**Determination of the strain along [100] under uniaxial stress at which GaCu6Pb (Pmm2) attains a target mean nearest-neighbour distance**

The aim was to find the strain along [100] under uniaxial stress for which the mean nearest-neighbour distance of GaCu6Pb (Pmm2) equals 2.5533 Å to within 0.0010 Å. To this end, optB88-vdW calculations were run with VASP. No runs can be carried out except at -3, -2, -1 and 0 %.

The first run, at 0 %, gave 2.5726 Å. A value that is too high has been obtained up to this point. Since stretching a crystal usually moves its atoms apart, the setting -1 % is selected next, and the result is 2.5670 Å.

The last two results, joined by a straight line, place the target at about -3.4 %. At -3 %, the nearest setting available, 2.5530 Å was obtained. This lies within the tolerance, and the search is ended.